### Searching indium-doped crystals that contain germanium for a target change in volume per atom

Which of 10 indium-doped crystals that contain germanium has a change in volume per atom of 1.3 %, within 0.1 %? We calculate the change in volume per atom one candidate at a time with PBE in VASP. We start from the distance to the site's neighbours of each candidate, which earlier calculations provide. These values appear in the table below.

```json
[
  {"candidate": "SiGeSn", "crystal structure": "P3m1", "defect": "In-doped, cell of 24 atoms", "mean distance to neighbours (Å)": 2.726},
  {"candidate": "Si3Ge5Sn2", "crystal structure": "R3m", "defect": "In-doped, cell of 30 atoms", "mean distance to neighbours (Å)": 2.646},
  {"candidate": "SiGe", "crystal structure": "P3m1", "defect": "In-doped, cell of 32 atoms", "mean distance to neighbours (Å)": 2.569},
  {"candidate": "TiGeSn2Se8", "crystal structure": "P-4", "defect": "In-doped, cell of 24 atoms", "mean distance to neighbours (Å)": 2.632},
  {"candidate": "Si2GeN4", "crystal structure": "Cc", "defect": "In-doped, cell of 28 atoms", "mean distance to neighbours (Å)": 2.074},
  {"candidate": "HfSiGe2O8", "crystal structure": "Pmmm", "defect": "In-doped, cell of 36 atoms", "mean distance to neighbours (Å)": 2.139},
  {"candidate": "HfGeO4", "crystal structure": "Cmmm", "defect": "In-doped, cell of 24 atoms", "mean distance to neighbours (Å)": 2.180},
  {"candidate": "ZnGeSb2", "crystal structure": "P-4m2", "defect": "In-doped, cell of 32 atoms", "mean distance to neighbours (Å)": 3.086},
  {"candidate": "SiGeN2O", "crystal structure": "P2_1", "defect": "In-doped, cell of 30 atoms", "mean distance to neighbours (Å)": 2.083},
  {"candidate": "Si5Ge", "crystal structure": "P3m1", "defect": "In-doped, cell of 36 atoms", "mean distance to neighbours (Å)": 2.549}
]
```

For indium-doped crystals that contain germanium, earlier results link a larger distance to the site's neighbours to a smaller change in volume per atom in most cases, and we pick candidates accordingly. We begin with In-doped Si3Ge5Sn2 and obtain a change in volume per atom of 1.7 %. We need a lower result, so we take In-doped SiGeSn, with a larger distance to the site's neighbours of 2.726 Å. The calculation gives 1.6 %. A straight line through the last two results puts the target at a distance to the site's neighbours of about 2.966 Å. Of the crystals left, In-doped ZnGeSb2 comes nearest, with 3.086 Å. It gives 1.3 %. The search ends with In-doped ZnGeSb2, which gives 1.3 %.